For Li8PbO6 (R-3), the shear strain between [1-100] and [0001] giving a minimum direct gap of 4.75 eV within 0.01 eV is located with GLLB-SC calculations in GPAW. The structures had been relaxed with PBEsol before these calculations. The accessible settings are limited to 0, +2.25, +4.5 and +6.75 %.

The first run, at 0 %, gives 4.80 eV. The value from the first run, made at an extreme setting, exceeds the target. The search therefore moves to the settings on one side, starting with +2.25 %, which gives 4.78 eV. The step was in the right direction but too short. Going further, to +6.75 %, gives 4.70 eV. From a straight line through the last two results, the target lies at about +3.9 %. We run at +4.5 %, the nearest setting available, and obtain 4.75 eV. This meets the target within tolerance, which ends the search.